At which biaxial strain in the (100) plane does the strain normal to the plane of CeVO4 (I4_1/amd) reach -0.61 %, within 0.10 %? We answer this with calculations using SevenNet-l3i5 in SevenNet 0.13.0. Runs are available at -1.6, -0.8, +0.8 and +1.6 % and at no other settings.

We start at +1.6 % and get -1.31 %.

The value so far is too low. We know that a crystal that is stretched in a plane usually gets thinner across it, so the next setting to try is +0.8 %. It gives -0.65 %. That is within the tolerance, and no further runs are needed.